Which of 9 crystals that contain gallium has a density of 6.18 g/cm³ (tolerance 0.09 g/cm³)? Candidates are evaluated sequentially with MACE-MPA-0 in MACE.

The mean atomic mass of each candidate is known beforehand and listed below.

```
candidate	structure	mean atomic mass (u)
Ga2SeS	Pmn2_1	63
EuGa3Pt	I4mm	111
GaSb2P3	P-6m2	68
Al4GaSb5	Cm	79
Ga2BiAs	P-4m2	106
Al2GaB3As6	P3m1	50
Al2Ga2InSb5	R3m	92
Al2GaP3	Cm	36
GaB3SbAs3	Pmm2	56
```

The selection is guided by earlier results for crystals that contain gallium: in these, mean atomic mass and density mostly increase together.

The search starts with Al2GaP3: 2.87 g/cm³.

The value falls short of the target. Al4GaSb5, whose mean atomic mass is higher at 79 u, is calculated next. It gives 4.37 g/cm³.

The last value lies below the target. Moving to a higher mean atomic mass, Ga2BiAs (106 u) is calculated, and 6.22 g/cm³ is obtained.

The crystal therefore matches the target of 6.18 g/cm³ within tolerance, after three runs.